Search for the strain along [111] under uniaxial stress that gives SrSnO3 (cubic perovskite) a target transverse strain

The question is at which strain along [111] under uniaxial stress the transverse strain of SrSnO3 (cubic perovskite) reaches -0.28 %, within 0.05 %. Calculations with rigid-ion Morse in LAMMPS 22 Jul 2025 answer it. No runs can be made at settings other than -2, -1, +1 and +2 %.

The first setting is -1 %. It yields 0.26 %. Status: the value is too high. Known relation: a crystal that is stretched in one direction usually shrinks across it. Next setting: +2 %. Result: -0.50 %. A straight line through the last two runs reaches the target at about +1.1 %. The nearest available setting is +1 %. It gives -0.26 %. This value is within the tolerance around the target of -0.28 %. The search is complete after three runs.